The aim is to find, among 15 crystals of space group R-3m, a crystal whose volume per atom is 29.9 Å³ to within 0.7 Å³. The volume per atom was computed with PBEsol in VASP, one candidate at a time. For all candidates, the mean atomic mass is already known. The values are given in the following table.

```json
[
  {"candidate": "AgW", "mean atomic mass (u)": 145.86},
  {"candidate": "Sr2AsI", "mean atomic mass (u)": 94.27},
  {"candidate": "Mo2As2O", "mean atomic mass (u)": 71.55},
  {"candidate": "Zn2PdPtO4", "mean atomic mass (u)": 62.03},
  {"candidate": "Sr2SeS", "mean atomic mass (u)": 71.57},
  {"candidate": "MgSi2", "mean atomic mass (u)": 26.82},
  {"candidate": "LaMg2Co9", "mean atomic mass (u)": 59.83},
  {"candidate": "Y6AlGaC2", "mean atomic mass (u)": 65.42},
  {"candidate": "TaVCN", "mean atomic mass (u)": 64.48},
  {"candidate": "RbIF2", "mean atomic mass (u)": 62.59},
  {"candidate": "Ga2SbF", "mean atomic mass (u)": 70.05},
  {"candidate": "LiAl2AuPd4", "mean atomic mass (u)": 85.44},
  {"candidate": "Rb4Au7Sn2", "mean atomic mass (u)": 150.62},
  {"candidate": "Zr2TeS3", "mean atomic mass (u)": 67.70},
  {"candidate": "Li6SeC", "mean atomic mass (u)": 16.58}
]
```

Earlier results for crystals of space group R-3m show that those with a higher mean atomic mass mostly have a larger volume per atom. We use this to guide the choice of candidates.

The search begins with Ga2SbF. Its volume per atom is 17.9 Å³.

The result falls short of the target, which points to a crystal with a higher mean atomic mass. For AgW, with 145.86 u, the value is 16.0 Å³.

With AgW, the result went the wrong way, which means the mean atomic mass is not all that counts. We nevertheless continue the search. Since the result is too low, we moved to a higher mean atomic mass and calculated Rb4Au7Sn2 (150.62 u), obtaining 29.8 Å³.

This crystal therefore meets the requirement, and no further candidates need to be calculated.